Using SIESTA with WC, 11 crystals of four elements are screened one at a time for a formation energy of -1.226 eV/atom, within 0.100 eV/atom. For guidance, the table gives the already known mean atomic mass of every candidate.

| candidate | mean atomic mass (u) |
|---|---|
| TaWTe3S (Pm) | 129.94 |
| GaIn3Te2S2 (F222) | 91.69 |
| BaSrTi2O6 (Amm2) | 41.67 |
| Hf2VWO8 (Cmmm) | 59.98 |
| In2AgAsSe2 (I-4m2) | 95.06 |
| SrGaCuP2 (I-4m2) | 56.57 |
| ZrHfCo4Si4 (Cmmm) | 61.78 |
| HfVCN (R3m) | 63.86 |
| Ti2NbVO8 (C222) | 30.63 |
| Ba2PdPbO4 (I4/mmm) | 81.53 |
| NbCrW2C4 (Pmm2) | 70.08 |

Within crystals of four elements, the mean atomic mass and the formation energy have tended to rise together: those with a higher mean atomic mass mostly have a higher formation energy. This informs the choice.

1. Starting with GaIn3Te2S2 gives a formation energy of -0.305 eV/atom.
2. That is too high, so a crystal with a lower mean atomic mass is next: NbCrW2C4, with a mean atomic mass of 70.08 u. It gives -0.163 eV/atom.
3. Against expectation, NbCrW2C4 lands further from the target. Mean atomic mass alone does not decide the outcome, and the search goes on. Next, BaSrTi2O6, picked for its lower mean atomic mass of 41.67 u because the last value was too high. It returns -3.368 eV/atom.
4. Drawing a straight line through the last two points places the target near a mean atomic mass of 60.66 u. Hf2VWO8 (59.98 u) is nearest among those left and gives -2.973 eV/atom.
5. With the result too low, the search moves to HfVCN, whose mean atomic mass is 63.86 u, a higher value. It yields -1.254 eV/atom.

Target of -1.226 eV/atom met. This crystal is the one the search was after.